### Target lattice parameter c of AlGa2InP4 (P-42m): search over the share of P replaced by N

At which share of P replaced by N does AlGa2InP4 (P-42m) reach a lattice parameter c of 5.085 Å, within 0.040 Å? This is answered with PBEsol calculations in VASP. Only the settings 0, 25, 50 and 75 % are available for calculation.

At 0 %, the first run yields 5.572 Å. A value that is too high at the end of the range leaves only one direction open. This was the case for the first run. The next run used 25 %. The calculation gave 5.322 Å. Drawing a straight line through the last two runs gives about 49 %. At 50 %, the nearest available setting, the result is 5.084 Å. The target is met within the tolerance. The search ends with this run.